The task is to find the biaxial strain in the (100) plane that gives TlCu2Se2 (I4/mmm) a density of 8.264 g/cm³, to within 0.020 g/cm³. The density is calculated with PBEsol in GPAW 26.7.0. The available runs are limited to -2.4, -1.2, 0, +1.2 and +2.4 %.

The search starts at 0 %, where the value is 8.046 g/cm³. At this stage the value is too low. Because stretching a crystal usually lowers its density, the search moves to −2.4 %. The result is 8.267 g/cm³. This value is close enough to the target of 8.264 g/cm³. No further run is needed. Interpolation puts the setting for exactly 8.264 g/cm³ at about −2.37 %.